## Finding the pressure that gives Zr2HfGeO8 (Amm2) a wanted volume per atom

The aim is to find the pressure at which Zr2HfGeO8 (Amm2) has a volume per atom of 10.77 Å³, to within 0.02 Å³. Runs are made with PET-OMat-S+D3(BJ) in UPET 0.3.1. The available settings are 0, 1.5, 3, 4.5 and 6 GPa. Runs at other values are not possible.

We start at 0 GPa and obtain 11.05 Å³. So far the result is too high. From physics we know that pressure lowers the volume per atom. Following that, the next run is at 1.5 GPa, which gives 10.95 Å³.

From the last two results, a straight line meets the target at roughly 4.2 GPa. The run at 4.5 GPa, the closest available, gives 10.76 Å³. That is close enough to the target 10.77 Å³, and the search ends after three runs.